The target is a band gap on the k-point mesh of 0.65 eV, within 0.06 eV, among 9 crystals that contain yttrium. The band gap on the k-point mesh is obtained for one candidate at a time from PBE+U calculations in VASP 6.6.1. A gap below 0.1 eV counts as zero. Earlier calculations provide the formation energy for each candidate, as given in the following table.

| candidate | formation energy (eV/atom) |
|---|---|
| SrYNiO4 (Pnma) | -2.678 |
| Y3MnO6 (Cmc2_1) | -3.461 |
| Y2MgCrO6 (P2_1/c) | -3.260 |
| NaYNi2F8 (I422) | -3.103 |
| Y2CoAsO7 (Imma) | -2.718 |
| Ba2YMn4O8 (Cmmm) | -2.541 |
| Eu2YMn (Pnma) | 0.292 |
| LiYCr2O6 (Pmn2_1) | -2.546 |
| K2YV5O15 (Cmmm) | -2.469 |

Earlier results for crystals that contain yttrium show that those with a higher formation energy mostly have a smaller band gap on the k-point mesh. This guides the choice of candidates.

For K2YV5O15, the first candidate, the calculated band gap on the k-point mesh is 0.29 eV. The result lies below the target. Moving to a lower formation energy, the next candidate is Y2CoAsO7, at -2.718 eV/atom, and it gives 1.38 eV. A straight line through the last two results puts the target at a formation energy of about -2.551 eV/atom. Of the remaining candidates, LiYCr2O6 comes nearest (-2.546 eV/atom), and it gives 0.61 eV. Having reached the target after three runs, the search ends with this crystal.